This search finds the biaxial strain in the (111) plane for which the volume per atom of LaTe (rock salt) equals 33.793 Å³ within 0.050 Å³. Calculations: MACE-MPA-0, MACE. We can only run the calculations at -4.5, -3, -1.5 and 0 %.

A first calculation at -3 % returns 33.478 Å³. The current value is too low, and stretching a crystal usually gives it more volume. We therefore try -1.5 % and get 33.777 Å³. The target is met at -1.5 %, with 33.777 Å³, after two runs.